Finding the pressure at which HgPI2N (Amm2) reaches a given mean nearest-neighbour distance

In this exercise, the pressure is varied until the mean nearest-neighbour distance of HgPI2N (Amm2) equals 2.2260 Å within 0.0009 Å. The values are calculated with rev-vdW-DF2 using VASP. Runs may be carried out at 0, 1, 2, 3 and 4 GPa, and at no other settings.

At 0 GPa, the initial run gives 2.2426 Å. Because pressure usually brings the atoms closer together, a result that is too high tells us on which side of the current setting to look. The next run uses 2 GPa and yields 2.2324 Å. A linear estimate from the last two results places the target near 3.3 GPa. We therefore run at 3 GPa, the nearest setting available, and obtain 2.2287 Å. Drawing a straight line through the two most recent points, we expect the target at roughly 3.7 GPa. The closest setting we can use is 4 GPa. It gives 2.2255 Å. This agrees with the target within the tolerance, and the search concludes.